# Finding the pressure at which ZrMoSiGe (Pmmm) reaches a target volume per atom

Using PBEsol in VASP 6.6.1, we searched for the pressure at which the volume per atom of ZrMoSiGe (Pmmm) equalled 15.157 Å³ within 0.050 Å³. Runs could be carried out only at 0, 3, 6 and 12 GPa, so the search was restricted to these settings.

We began at 0 GPa and obtained 16.221 Å³.

The result so far was too high. Since pressure lowers the volume per atom, the next run used 6 GPa, which gave 15.639 Å³.

Drawing a straight line through the last two results, we estimated the target at about 11.0 GPa. We ran at 12 GPa, the nearest available setting, and obtained 15.151 Å³.

With the result inside the tolerance around the target of 15.157 Å³, the search finished after three runs.